### Setting the minimum optical phonon frequency of WB4 (Immm) through the biaxial strain in the (001) plane

The minimum optical phonon frequency of WB4 (Immm) is to be brought to 227.9 cm⁻¹, within 1.0 cm⁻¹. The required biaxial strain in the (001) plane is found by runs with MACE-MPA-0, done in MACE. Only the settings -1.5, -0.75, 0, +0.75 and +1.5 % are available for runs.

The starting point is 0 %. There, 233.1 cm⁻¹ is found. This is too high. From one run, the direction is not known. So a second run is made at −0.75 %. It gives 239.1 cm⁻¹. The last two runs are joined by a straight line. It meets the target at about +0.65 %. At +0.75 %, the nearest setting, 228.5 cm⁻¹ is found. The target of 227.9 cm⁻¹ is therefore reached within the tolerance. The search stops here.